Which of 8 crystals of space group P6_3mc that contain oxygen has an effective electron mass of 0.66 mₑ, within 0.10 mₑ? We calculate the effective electron mass for one candidate at a time with PBEsol in Quantum ESPRESSO.

Earlier calculations give the band gap of every candidate. The values are listed below.

| candidate | band gap (eV) |
|---|---|
| TiGeO4 | 4.39 |
| HfGeO4 | 4.58 |
| SrNiO3 | 1.16 |
| TiSiO4 | 4.12 |
| NaTlO | 0.87 |
| MgZn4O5 | 1.03 |
| MgSn4O5 | 0.39 |
| Sc2SeSO | 0.36 |

The search relies on a rule for crystals of space group P6_3mc that contain oxygen. From earlier results, those with a larger band gap mostly show a larger effective electron mass.

Candidate 1 is Sc2SeSO, with a result of 0.45 mₑ. Below the target, so we move to a larger band gap. MgSn4O5 has 0.39 eV and gives 0.62 mₑ. This crystal meets the target of 0.66 mₑ. The search ends here.